# Finding a refractive index match among crystals of three elements

Target: refractive index of 2.052, tolerance 0.030, among 13 crystals of three elements. Refractive index is computed per candidate, using LDA in VASP 6.6.1. Minimum direct gap of the candidates, from earlier calculations:

| candidate | minimum direct gap (eV) |
|---|---|
| VAlO4 (Cmcm) | 3.124 |
| SrMgO2 (R-3m) | 3.739 |
| CaClF (P4/nmm) | 5.334 |
| LiGaO2 (P6_3/mmc) | 3.042 |
| SnSiO3 (Amm2) | 2.391 |
| KNaH2 (P4/mmm) | 2.376 |
| KLaO2 (R-3m) | 3.579 |
| Li2SiO3 (Cmc2_1) | 5.678 |
| BaHI (P4/nmm) | 2.210 |
| NaLi3S2 (Fd-3m) | 3.191 |
| ZrTi3O8 (P2/m) | 2.002 |
| RbYTe2 (R-3m) | 1.903 |
| Mg3ZnO4 (P4/mmm) | 3.842 |

Earlier results on crystals of three elements show a trend: where minimum direct gap is larger, refractive index is mostly lower. Candidates are chosen with this in mind.

The first crystal calculated is SrMgO2, with a refractive index of 1.955. The result is below target, so KLaO2, with a smaller minimum direct gap of 3.579 eV, is next. It gives 1.945. KLaO2 moves away from the target despite its minimum direct gap. The rule of thumb is only rough. Result too low. Next candidate NaLi3S2, minimum direct gap 3.191 eV, smaller than before. Result 2.039. Target met. This crystal ends the search after three runs.